Finding the pressure at which TiSi5N8 (I-4) attains a chosen density

The aim here is to find at which pressure the density of TiSi5N8 (I-4) comes to 3.736 g/cm³, within 0.006 g/cm³. I answer this with LDA calculations in the unnamed plane-wave code. Calculations can be carried out only at the following settings: 0, 3, 6 and 9 GPa.

The initial calculation at 3 GPa resulted in 3.653 g/cm³.

It is known that pressure raises the density. As my value so far was too low, I moved to 9 GPa, where the calculation gave 3.737 g/cm³.

This is close enough to 3.736 g/cm³ to fall within the tolerance, so no further runs were needed.

From the runs performed, I estimate that exactly 3.736 g/cm³ corresponds to about 8.93 GPa.